# Finding the pressure that gives Mn2FeSnC (P4/mmm) a chosen maximum atomic spin moment

Using PBE in GPAW 26.7.0, I searched for the pressure at which Mn2FeSnC (P4/mmm) has a maximum atomic spin moment of 1.31 μB, within 0.01 μB. Only the settings 0, 2, 4 and 8 GPa are open to calculation here.

At 0 GPa, the first run gives 1.33 μB. My first run used a setting at one end of the range, and its value came out too high. That leaves only the settings on one side, so I ran 4 GPa next. It gives 1.23 μB.

With the target between the values at 0 GPa and 4 GPa, I chose 2 GPa for the next run. It gives 1.27 μB. The search ends here without a match. 0 GPa and 2 GPa are neighbours among the available settings, and 1.31 μB lies between their results. Neither result is within the tolerance. Of the two, 0 GPa comes closest with 1.33 μB. A linear interpolation places the target at about 0.7 GPa.